Searching among crystals of three elements for a target minimum direct gap

Which of 8 crystals of three elements has a minimum direct gap of 3.428 eV, within 0.100 eV? To answer this, candidates are calculated one after another with RPBE+U in VASP 6.6.1. All structures used here had first been relaxed with PBEsol.

The following table gives the known mean atomic mass of each candidate.

```
candidate  structure  mean atomic mass (u)
ScBO3           R-3c                  20.8
HfGeO4         I-4m2                  52.5
TiSi2O6         C222                  22.2
ZrPb3O5       I4/mcm                  88.1
LuBO3           R-3c                  46.8
ZnSnO3           R3c                  46.4
InBO3           R-3c                  34.7
LiYSe2          R-3m                  63.4
```

For crystals of three elements, earlier results show that a higher mean atomic mass mostly goes with a smaller minimum direct gap, and the choice of candidates followed this trend.

The first calculation, for LuBO3, gives 5.663 eV. Because this is too high, we move to a higher mean atomic mass and calculate ZrPb3O5, whose mean atomic mass is 88.1 u. This gives 1.695 eV. A linear estimate from the last two results points to a mean atomic mass of about 70.1 u. The closest remaining candidate is LiYSe2, with 63.4 u, which gives 2.701 eV. Since the value is too low, the next candidate is HfGeO4, with a lower mean atomic mass of 52.5 u. Its result is 3.420 eV. This crystal meets the target within the tolerance, which ended the search after four runs.